### Search among crystals of space group Cmcm for a specified density

The question addressed here is which of 12 crystals of space group Cmcm reaches a density of 8.34 g/cm³, with a tolerance of 0.30 g/cm³. It is answered by calculating the density with PET-OMat-S in UPET 0.3.1, candidate by candidate.

The following table lists the candidates together with their mean atomic mass, which is already known.

| candidate | mean atomic mass (u) |
|---|---|
| LaCoPb2 | 153.06 |
| MgZn2 | 51.69 |
| SnPbO3 | 74.78 |
| ZrGeH3 | 33.38 |
| Ta2NbC3 | 81.81 |
| K2CuP | 43.18 |
| NiSO4 | 25.79 |
| Na2MoO4 | 29.42 |
| Na9Pb4 | 79.67 |
| AuTe2Cl | 121.91 |
| PbZrO3 | 69.28 |
| K4As3 | 54.45 |

Earlier results for crystals of space group Cmcm show that those with a higher mean atomic mass mostly have a higher density. This trend guides the choice of the next candidate. ZrGeH3 is taken as the starting candidate, and its density is found to be 5.33 g/cm³. This lies below the target. With its higher mean atomic mass of 69.28 u, PbZrO3 is calculated next and gives 7.97 g/cm³. A linear estimate from the two most recent results places the target near a mean atomic mass of 74.31 u. The closest remaining candidate is SnPbO3 (74.78 u), which yields 8.45 g/cm³. This is close enough to the target of 8.34 g/cm³, and the search concludes with this crystal after three runs.